This memo records a search for the strain along [100] under uniaxial stress at which Mg4SiGe (P4/mmm) has a uniaxial stress of -1.7 GPa, within 0.4 GPa, using r2SCAN+D3(BJ) in VASP. Only the settings -3, -1.5, +1.5 and +3 % can be run.

Run 1 at +1.5 %: 1.7 GPa.

The current value is too high. Since more stretching needs more tensile stress, the next run uses -3 %. It gives -3.9 GPa.

The last two runs, joined by a straight line, give an estimate of about -1.2 %. The next run is at -1.5 %, the nearest setting available, and gives -1.9 GPa.

The target of -1.7 GPa is met within tolerance, and the search stops here.